The aim was to identify, among 10 crystals that contain strontium, a crystal whose band gap is 2.3 eV to within 0.1 eV, with each candidate calculated in turn by HSE06 in VASP 6.6.1. Table entries below give the formation energy of each candidate as known from earlier calculations.

| candidate | structure | formation energy (eV/atom) |
|---|---|---|
| BaSrSnO4 | Cmc2_1 | -2.45 |
| Sr2ScBiO6 | R-3 | -2.52 |
| SrSnO3 | I4/mcm | -2.31 |
| Sr2ZnCu2S2O2 | I4/mmm | -1.59 |
| SrCa2Te3 | C2/c | -1.87 |
| SrMg2As2 | P-3m1 | -1.11 |
| BaSrGe2O6 | Fm-3m | -2.24 |
| BaSrZn2O4 | Amm2 | -2.14 |
| SrCa2AsN | P4/mmm | -1.07 |
| Sr2HfTiO6 | P4/mmm | -3.41 |

Earlier results for crystals that contain strontium show that those with a higher formation energy mostly have a smaller band gap. This guides the choice among the candidates.

A first calculation for SrMg2As2 gives 2.0 eV.

Since the result falls short of the target, we moved to a lower formation energy and calculated Sr2ZnCu2S2O2 (-1.59 eV/atom), obtaining 2.3 eV.

The search therefore ends with this crystal, which is the one that was sought.